# Dependence of the volume per atom of Hf (hcp) on share of Hf replaced by Zr

We sought the share of Hf replaced by Zr at which the volume per atom of Hf (hcp) reaches 22.44 Å³ within 0.05 Å³, using PBE calculations in VASP. Calculations are available only at the following settings: 0, 25, 50, 75 and 100 %.

We began at 50 %, which yields 22.92 Å³. This is too high, and since the direction of change is not yet known, a second run was made at 0 %. It gives 22.44 Å³. The result is within the tolerance, so no further runs were required.